## Screening crystals of space group Fm-3m that contain oxygen for a target lattice parameter a

The task is to find, among 8 crystals of space group Fm-3m that contain oxygen, one whose lattice parameter a is 8.1137 Å to within 0.0100 Å. Each candidate is calculated separately with PBEsol in VASP. Below, each candidate is listed with its mean atomic mass, which is known beforehand.

<table>
<tr><th>candidate</th><th>mean atomic mass (u)</th></tr>
<tr><td>Ca2TiSnO6</td><td>34</td></tr>
<tr><td>TiTaSn2O6</td><td>56</td></tr>
<tr><td>La2ScTiO6</td><td>47</td></tr>
<tr><td>RuPb2BiO6</td><td>82</td></tr>
<tr><td>Rb2TaNbO6</td><td>54</td></tr>
<tr><td>LaLuAl2O6</td><td>46</td></tr>
<tr><td>HfNbSn2O6</td><td>60</td></tr>
<tr><td>Ca2HfGeO6</td><td>43</td></tr>
</table>

The choice is guided by earlier results for crystals of space group Fm-3m that contain oxygen, in which a higher mean atomic mass mostly comes with a larger lattice parameter a.

We begin with Rb2TaNbO6. Its lattice parameter a comes out as 8.0538 Å.

This is too low, so the next candidate should have a higher mean atomic mass: TiTaSn2O6, with 56 u. It gives 7.9389 Å.

Contrary to expectation, the result for TiTaSn2O6 lies further from the target. The mean atomic mass is only a rough guide, and we continue. To bring the value up, we pick a crystal whose mean atomic mass is higher: HfNbSn2O6, at 60 u. The result is 8.1194 Å.

The search is therefore complete after three runs, and this crystal is the answer.